## Biaxial strain in the (001) plane required for a target mean nearest-neighbour distance in Si3Ge3SnC (Cm)

This record addresses the following question: at which biaxial strain in the (001) plane does the mean nearest-neighbour distance of Si3Ge3SnC (Cm) reach 2.199 Å, within 0.001 Å? The answer is determined by calculations with GFN1-xTB in tblite. The search is restricted to the computed settings, namely -1.5, 0, +1.5 and +3 %.

The run at 0 %, the first of the series, gives 2.207 Å.

As stretching a crystal usually moves its atoms apart, and the value obtained so far was too high, the search continued with -1.5 %. The result was 2.200 Å. With this result the target of 2.199 Å is met within the tolerance, and the search ends.